Calculations with CHGNet 0.3.0 in the chgnet package are used to find the biaxial strain in the (0001) plane at which the volume per atom of Si3Ge (P3m1) comes to 20.6 Å³, within 0.1 Å³. The available runs cover -2.4, -1.2, 0, +1.2 and +2.4 % and nothing in between.

A first run at 0 % returns 21.2 Å³.
So far the result is too high, and stretching a crystal usually gives it more volume. That points the search toward -1.2 %, where the value becomes 20.9 Å³.
A straight line through the last two runs reaches the target at about -2.4 %. The nearest available setting is -2.4 %, which gives 20.6 Å³.
With the target reached within the tolerance, no further runs are needed. In total the search took three runs.